Picking a crystal by effective hole mass among crystals that contain hafnium

We search 10 crystals that contain hafnium for an effective hole mass of 0.56 mₑ, within 0.04 mₑ, using PBE+D3(BJ) calculations in GPAW, one candidate after another.

The table below lists the band gap of every candidate, taken from earlier calculations.

```
candidate   structure  band gap (eV)
ZrHf3SeS7          Cm          0.619
ZrHf2S6          C2/m          0.758
ZrHf2SeS5          Cm          0.672
ZrHf2S6           R-3          0.767
HfTi3N4Cl4       Cmm2          0.823
Hf4SeS7            Pm          0.744
Hf3Se2S4        P-3m1          0.486
ZrHfSi2O8        Amm2          2.779
ZrHfGe2O8        Pmm2          1.057
Hf2Se3S            Cm          0.376
```

To pick the next candidate, we use a trend seen in earlier results for crystals that contain hafnium: a larger band gap mostly comes with a larger effective hole mass.

The search begins with ZrHf2S6 (C2/m), whose effective hole mass is 0.64 mₑ.

Too high. A smaller band gap is needed, so ZrHf3SeS7 (0.619 eV) is next, giving 0.32 mₑ.

Too low. A larger band gap is needed, so Hf4SeS7 (0.744 eV) is next, giving 0.32 mₑ.

Here the search comes to an end without finding a suitable crystal. Based on the results and on the rule used to choose candidates, a band gap between 0.744 eV and 0.758 eV would be needed, but none of the untried candidates has one. For reference, the closest result was for ZrHf2S6 (C2/m), at 0.64 mₑ.